We looked for a crystal among 11 crystals that contain germanium whose density is 5.10 g/cm³, with a tolerance of 0.30 g/cm³. Each candidate was calculated in turn with r2SCAN in the unnamed code. Here is the mean atomic mass of each candidate, which is known before the search starts.

```json
[
  {"candidate": "CoNiRuGe6 (P3m1)", "mean atomic mass (u)": 72.72},
  {"candidate": "Hf2NiPtGe2 (P-4m2)", "mean atomic mass (u)": 126.00},
  {"candidate": "K2GeSnSb2 (P3m1)", "mean atomic mass (u)": 85.51},
  {"candidate": "SiGe5Pb4 (Imm2)", "mean atomic mass (u)": 122.00},
  {"candidate": "GeSn2Te4 (C2/m)", "mean atomic mass (u)": 117.21},
  {"candidate": "Hf2TaNbGe4 (Pmmm)", "mean atomic mass (u)": 115.17},
  {"candidate": "W2SiGe3 (Amm2)", "mean atomic mass (u)": 102.28},
  {"candidate": "Ge2C (P-3m1)", "mean atomic mass (u)": 52.42},
  {"candidate": "NiPd3Ir4Si5Ge3 (Pm)", "mean atomic mass (u)": 94.07},
  {"candidate": "ZrCo6Ge6 (P6/mmm)", "mean atomic mass (u)": 67.74},
  {"candidate": "Ca3GeP (Pm-3m)", "mean atomic mass (u)": 44.77}
]
```

Among crystals that contain germanium, earlier results show that a higher density is mostly found where the mean atomic mass is higher. This guided our choice.

For ZrCo6Ge6, our first candidate, we get a density of 8.71 g/cm³. Since this is too high, the next candidate should have a lower mean atomic mass. We chose Ca3GeP (44.77 u) and got 2.40 g/cm³. From a straight line through the last two results, the target lies at a mean atomic mass of about 54.60 u. The nearest candidate left is Ge2C, with 52.42 u, giving 5.67 g/cm³. That is where we had to stop. Our results and the search rule point to a mean atomic mass somewhere between 44.77 u and 52.42 u, and none of the candidates left on the list sits in that range. Ge2C came closest, with 5.67 g/cm³.